**Finding the pressure that gives Sr2RuSnO6 (P4/mmm) a chosen lattice parameter c**

We look for the pressure at which the lattice parameter c of Sr2RuSnO6 (P4/mmm) reaches 8.1566 Å within 0.0060 Å, and answer this with PBE calculations in VASP. Calculations are possible at 0, 2, 4 and 8 GPa and at no intermediate or further settings.

The search begins at 0 GPa, where the result is 8.1902 Å. The value so far is too high. Since pressure usually shortens the lattice parameters, the next run moves to 4 GPa, which gives 8.1227 Å. From a linear estimate through the last two runs, the target lies at about 2.0 GPa. The closest setting we can use is 2 GPa, which gives 8.1561 Å. This lies within the tolerance of the target, so the search ends.